The target is a minimum direct gap of 0.60 eV, with a tolerance of 0.05 eV, and the candidates are 13 crystals that contain hafnium. Their minimum direct gap is calculated one by one with GFN1-xTB in tblite.

For all candidates the mean atomic mass is available in advance, as shown below.

| candidate | structure | mean atomic mass (u) |
|---|---|---|
| Zr3HfSe8 | P1 | 90.33 |
| Zr3HfS8 | P-42m | 59.05 |
| Zr2HfTiS8 | C222 | 55.44 |
| HfSi7C8 | P3m1 | 29.45 |
| ZrHfTi2S8 | Cmm2 | 51.83 |
| ZrHfSi4N8 | Pm | 35.29 |
| HfSi2N4 | P2_1/m | 41.53 |
| Zr3HfSe8 | P-43m | 90.33 |
| HfSi2N4 | Imma | 41.53 |
| HfSi5N8 | I-4 | 30.78 |
| HfSi2N4 | R3m | 41.53 |
| HfSi4GeN8 | R3m | 33.97 |
| Zr3HfS8 | P-4m2 | 59.05 |

Earlier results for crystals that contain hafnium indicate that a higher mean atomic mass mostly goes together with a smaller minimum direct gap. The choice of candidates was based on this.

1. The search begins with Zr3HfS8 (P-4m2), for which the calculation gives 0.69 eV.
2. As this is above the target, the next candidate is Zr3HfSe8 (P1), whose mean atomic mass of 90.33 u is higher. Its calculation yields 0.57 eV.

Since this lies within the tolerance, the crystal in question is the one sought, and the search stops after two runs.